# Searching point defects in crystals that contain oxygen for a wanted maximum gap near the Fermi level

Which of 11 point defects in crystals that contain oxygen has a maximum gap near the Fermi level of 0.838 eV, within 0.100 eV? We calculate the maximum gap near the Fermi level for one candidate at a time, with PBEsol in CP2K 2026.2. Earlier calculations give the change in volume per atom of each candidate:

| candidate | crystal structure | defect | change in volume (%) |
|---|---|---|---|
| HfTiPb2O6 | Pmm2 | 8.33% F | 0.3 |
| MgZnO2 | P-4m2 | 25% In, +2% biaxial strain in the (001) plane | 4.9 |
| Ba3ZnN2O | P4/mmm | P-doped, cell of 28 atoms | 4.0 |
| TaNbO5 | Pm | 10% Cl | 2.0 |
| WO3 | P4/ncc | 12.5% In | 6.5 |
| ZrO2 | P2_1/c | Pb-doped, cell of 24 atoms | 2.3 |
| HfTiO4 | Pmc2_1 | 6.25% N | 1.5 |
| Cd2SnO4 | Imma | Bi-doped, cell of 28 atoms | 2.9 |
| ZrHfO4 | P-4m2 | 25% Y | 1.9 |
| TiO2 | C2 | 25% Al | 1.7 |
| Pb3O4 | Pbam | Sn-doped, cell of 28 atoms | −1.5 |

Earlier results show a rule for point defects in crystals that contain oxygen: if the change in volume per atom is larger, the maximum gap near the Fermi level is mostly smaller. The choice follows this rule.

1. Starting with ZrHfO4 with 25% Y, we get a maximum gap near the Fermi level of 4.393 eV.
2. That is too high, so the next crystal should have a larger change in volume per atom: WO3 with 12.5% In, with 6.5 %. It gives 0.560 eV.
3. That is too low, so the next crystal should have a smaller change in volume per atom: MgZnO2 with 25% In, with 4.9 %. It gives 0.893 eV.

That is close enough to the target of 0.838 eV, so this crystal is the answer.